At which biaxial strain in the (001) plane does the in-plane stress of BN (zinc blende) reach 16.9 GPa, within 2.0 GPa? Calculations with PBE+D4 in VASP should answer this. Only a fixed set of settings can be run here: -2, -1, +1 and +2 %.

A first run at -1 % comes out at -9.3 GPa.

So far the result is too low. We know that more stretching needs more tensile stress. That points to +2 %, which gives 16.7 GPa.

That is within the tolerance, so the search stops here.